### Which strain along [001] under uniaxial stress puts the volume per atom of Co2NiPt (Cmmm) where I want it

Question for this entry: at which strain along [001] under uniaxial stress does the volume per atom of Co2NiPt (Cmmm) come to 11.73 Å³ (within 0.01 Å³)? I answer it with PBEsol runs in VASP 6.6.1. I can only run the calculations at -2.25, -1.5, -0.75 and 0 %.

The first run, at 0 %, gives 11.77 Å³. The current value is too high, and stretching a crystal usually gives it more volume. That points me to -0.75 %, which came out at 11.73 Å³. This is within tolerance, so the search ends after two runs.